## The gap between filled and empty levels of In2Si2O7 (C2/m) as a function of share of O replaced by N

The aim was to find the share of O replaced by N at which the gap between filled and empty levels of In2Si2O7 (C2/m) came to 0.525 eV, within 0.020 eV. The runs used PBEsol in VASP. Only a fixed set of settings was available for the simulations: 0, 4.76, 7.14 and 14.29 %.

The first run, at 0 %, gave 2.846 eV. An extreme setting opened the search and produced a value above the target. The next step therefore went the only way left, to 4.76 %, where the result was 0.582 eV. The change was in the right direction but too small, so 14.29 % was tried next and gave 0.428 eV. The last two runs, joined by a straight line, pointed to roughly 8.3 %. At 7.14 %, the closest setting on offer, the result was 0.522 eV. This settled it: 7.14 % gave 0.522 eV, meeting the target of 0.525 eV after four runs.